Which of 11 crystals that contain boron reaches a band gap of 5.57 eV, within 0.30 eV? We answer by computing candidates in turn with AM05 in Quantum ESPRESSO. We used structures relaxed previously with PBEsol.

For guidance, the known mean atomic mass of each candidate appears below.

| candidate | mean atomic mass (u) |
|---|---|
| Fe3PtB2 (Fmm2) | 64 |
| NaBBr4 (Cmcm) | 59 |
| CoB (Pnma) | 35 |
| KBe2BO3F2 (R32) | 17 |
| LiBe2BO3F2 (R32) | 14 |
| NaBF4 (Cmcm) | 18 |
| FeNiB2 (Pmn2_1) | 34 |
| NaBCl4 (Cmcm) | 29 |
| GaInB2N4 (P2/m) | 33 |
| Fe2CoNiB4 (Pm) | 34 |
| Fe2CoCuB4 (Imm2) | 35 |

The choice of candidates follows a trend in earlier results for crystals that contain boron. There, a higher mean atomic mass mostly comes with a smaller band gap. The search begins with KBe2BO3F2. Its band gap is 6.36 eV. The result is too high. We therefore pick a crystal with a higher mean atomic mass: NaBCl4, at 29 u. It gives 5.63 eV. This crystal is therefore the one sought, and the search ends.